Which thickness of a film with (010) faces gives NiSi (Pmmn) a mean nearest-neighbour distance of 2.305 Å, within 0.001 Å? Runs with r2SCAN in VASP are carried out until this is settled. Calculations can be carried out only at the following settings: 6.6, 9.8, 13.1 and 16.4 Å.

At 16.4 Å, the calculation yields 2.313 Å.

An initial value above the target, obtained at the limit of the range, left settings on only one side to try. Next was 13.1 Å: 2.308 Å.

Since the previous step did not go far enough, the search continues at 9.8 Å, with the result 2.305 Å.

This agrees with the target of 2.305 Å within the tolerance, which concludes the search after three runs.